**Which of the crystals of four elements has the wanted minimum direct gap**

Using r2SCAN in GPAW 26.7.0, we calculate the minimum direct gap of candidates from a set of 14 crystals of four elements, one at a time, until one lies within 0.10 eV of 1.36 eV. We start from the formation energy of each candidate, which earlier calculations provide. The table shows the values.

```
candidate          formation energy (eV/atom)
ZrHfPb2O6 (Pmm2)                      -2.7275
Ge2Sb2Te3S2 (Cm)                      -0.0679
ZnPb2Te2Se (P3m1)                     -0.4475
BaSrZnP2 (Cmc2_1)                     -1.1066
CdSnSeS (R3m)                         -0.5303
ZrTiSn2O6 (R3m)                       -2.5406
Ge2Bi2Te4S (Cm)                       -0.0981
LaLuAl2O6 (I-42m)                     -3.5263
Hf2NbIrO8 (Cmm2)                      -2.8317
Na2CdSiS4 (I-42m)                     -1.0495
ScCuSn2O6 (Amm2)                      -1.7421
Mg2CdGeO4 (Cm)                        -1.7460
CsPbI2Br (P4/mmm)                     -1.4108
ScAl2GaN4 (P-42m)                     -1.3305
```

Among crystals of four elements, a higher formation energy mostly goes with a smaller minimum direct gap, according to earlier results. That helps us decide which candidate to try.

1. The search begins with ZrTiSn2O6. Its minimum direct gap is 2.49 eV.
2. To bring the result down, we choose ScCuSn2O6, whose formation energy of -1.7421 eV/atom is higher. Its result is 0.50 eV.
3. Drawing a straight line through the last two points, we expect the target near a formation energy of -2.0872 eV/atom. We pick Mg2CdGeO4 (-1.7460 eV/atom), the nearest remaining, and get 1.35 eV.

We found it: Mg2CdGeO4 comes out at 1.35 eV, within tolerance, after three runs.